## Finding a crystal with the wanted shear modulus among crystals that contain aluminium

This page follows a search among 11 crystals that contain aluminium for a shear modulus of 26.38 GPa, within 3.00 GPa. Each candidate gets its own PET-OMat-S calculation in UPET 0.3.1.

Earlier calculations give the formation energy for every candidate, as the following table shows.

| candidate | structure | formation energy (eV/atom) |
|---|---|---|
| BaSrAl7Ge | P4mm | -0.2611 |
| AlNiCu | I4mm | -0.3463 |
| Al5Rh4Ru | P4/m | -1.0331 |
| Ti4TaNb2Al9 | Pmmm | -0.3408 |
| Al3As2N | I-4m2 | -0.5076 |
| ScZnAlSnN4 | Pm | -0.7303 |
| AlSb | wurtzite | -0.1434 |
| Ta3Al2W3C4 | P-3m1 | -0.2692 |
| AlGa2SbP2 | I-4m2 | -0.3378 |
| Al5GaAs3P3 | Cm | -0.5187 |
| LaAlRu | Imma | -0.4298 |

Earlier results for crystals that contain aluminium show that those with a higher formation energy mostly have a lower shear modulus. We use this to guide the choice.

We start with Al5GaAs3P3, which gives 42.97 GPa. We need a lower result, so we take LaAlRu, with a higher formation energy of -0.4298 eV/atom. The calculation gives 35.08 GPa. From the last two points, a straight line gave about -0.3318 eV/atom for the formation energy at the target. AlGa2SbP2, with -0.3378 eV/atom, was nearest among those left and gave 37.41 GPa. For AlGa2SbP2, the value goes the wrong way, which shows that the formation energy is not all that counts. We need a lower result, so we take BaSrAl7Ge, with a higher formation energy of -0.2611 eV/atom. The calculation gives 24.43 GPa. That makes this crystal the one we want, and we stop here.